To identify which of 8 crystals that contain rubidium had a minimum direct gap of 4.53 eV within 0.30 eV, the candidates were calculated individually with GLLB-SC in GPAW 26.7.0. Structural relaxation had been carried out separately, with PBEsol, prior to these calculations. For all candidates, the mean atomic mass was available beforehand. The values are listed below.

| candidate | mean atomic mass (u) |
|---|---|
| Rb2AgSbCl6 (Fm-3m) | 61.33 |
| RbCl (CsCl type) | 60.46 |
| RbAu3Se2 (P-3m1) | 139.05 |
| CsRb3Se6 (Cm) | 86.31 |
| RbF (rock salt) | 52.23 |
| Rb6CuAuO2 (P-6m2) | 80.53 |
| RbKSn2O3 (R-3m) | 58.57 |
| Cs2RbKS6 (Cm) | 58.27 |

The choice of candidates was guided by earlier results for crystals that contain rubidium, in which the minimum direct gap was mostly smaller where the mean atomic mass was higher.

The first calculation, for Rb2AgSbCl6, yielded 3.29 eV.

The value lay below the target, so the search moved to a lower mean atomic mass. For RbF, with 52.23 u, the calculation gave 11.58 eV.

By a linear estimate from the two latest results, the target corresponds to a mean atomic mass of about 59.97 u. The closest remaining candidate, RbCl at 60.46 u, yielded 9.52 eV.

The search, which comprised three runs in total, did not produce the wanted crystal. Its guiding rule and the results obtained up to that point required a mean atomic mass from 60.46 u to 61.33 u, and no remaining candidate met this condition. The nearest result, 3.29 eV, belonged to Rb2AgSbCl6.